This section describes a search: at which share of Se replaced by As does the gap between filled and empty levels of Ge2Se3S (C2) come to 0.8 eV, within 0.1 eV? The calculations were done with HSE06@PBE, using GPAW. All structures used here were first relaxed with r2SCAN. Only the settings 0, 4.17, 8.33 and 16.67 % can be computed, and the search is restricted to these values.

The first run, at 4.17 %, gives 1.4 eV. The value is above the target. With only one point we cannot tell the direction, so we try 16.67 % next and get 0.8 eV. With this result inside the tolerance, the search is complete. It took two runs in total.